# On the dependence of the minimum direct gap of W3MoSe8 (P-6m2) on biaxial strain in the (0001) plane

Calculations with PBE+D3(BJ), run in VASP, are used to locate the biaxial strain in the (0001) plane at which the minimum direct gap of W3MoSe8 (P-6m2) comes to 1.504 eV, with a tolerance of 0.010 eV. Calculations are available at -3, -2, -1 and 0 % and at no other settings.

The search opens with a run at −3 %, which gives 1.541 eV. Too high a value from the first run, made at the end of the available range, leaves only one direction open. The next run therefore uses −1 % and gives 1.391 eV. The target lies between the results at −3 % and −1 %, so the next run is at −2 %, between the two. It gives 1.504 eV. Since this falls within the tolerance, the search is complete.